Which of 11 crystals of space group Fm-3m has a longitudinal speed of sound of 1.9 km/s, within 0.2 km/s? Candidates are calculated one at a time, using PBE in the unnamed plane-wave code.

Known values of the mean nearest-neighbour distance, from earlier calculations, are as follows:

```
candidate  mean nearest-neighbour distance (Å)
K2WCl6                                  2.6393
KYHf2O6                                 2.2293
Rb2WCl6                                 2.6602
MnFeNi6                                 2.5153
Cs2WCl6                                 2.6915
Ba2SbPO6                                2.0508
KSn2BiO6                                2.2160
ZrNiF6                                  2.0166
Li6MnCl8                                2.5612
Cs2MoCl6                                2.7023
CaLaBi2O6                               2.3836
```

Earlier results cover crystals of space group Fm-3m. In these, the longitudinal speed of sound is mostly lower where the mean nearest-neighbour distance is larger. The search uses this as a guide. Candidate one is CaLaBi2O6. Result: 5.0 km/s. Too high. Cs2MoCl6, with a larger mean nearest-neighbour distance of 2.7023 Å, comes next. It yields 2.0 km/s. This crystal meets the target of 1.9 km/s. The search stops.